This entry documents a search for the strain along a shortest lattice vector under uniaxial stress at which In2SeS (single layer) attains a film height of 5.392 Å (tolerance 0.006 Å), using CHGNet 0.3.0 in the chgnet package. Calculations are available only at the following settings: 0, +1.2, +2.4 and +4.8 %.

At 0 %, the initial calculation yields 5.452 Å. The search began at the end of the range of settings. That result exceeded the target, which leaves settings in only one direction. Accordingly, +2.4 % followed, with a result of 5.393 Å. With this result the target of 5.392 Å is met within the tolerance, and the search ends.